The task is to find the strain along [100] under uniaxial stress at which IrO2 (rutile) has a uniaxial stress of -1.58 GPa, to within 0.20 GPa. I use revTPSS in VASP 6.6.1 for the runs. Runs are possible at -2, -1, +1 and +2 %, and at no settings outside this list.

I start at +1 %, which gives 0.85 GPa.

The value so far is too high. Since more stretching needs more tensile stress, I moved to -1 %, which gave -0.80 GPa.

Drawing a straight line through the last two points, I expect the target at about -1.9 %. The run at -2 %, the nearest setting, gives -1.58 GPa.

The search is complete after three runs, as the result falls within the tolerance.